Reaching a target volume per atom in Zr2CoSi2 (C2/m) by adjusting the strain along [001] under uniaxial stress

We want to find the strain along [001] under uniaxial stress at which Zr2CoSi2 (C2/m) has a volume per atom of 15.765 Å³, give or take 0.010 Å³. To find it, we run r2SCAN calculations in VASP. The available settings are limited to -1.5, -0.75, 0, +0.75 and +1.5 %.

Our first try is at −0.75 %, which gives 15.829 Å³. Our current value is too high, and stretching a crystal usually gives it more volume. The search therefore moves to −1.5 %, which gives 15.770 Å³. This is close enough to the target, and no further runs are needed.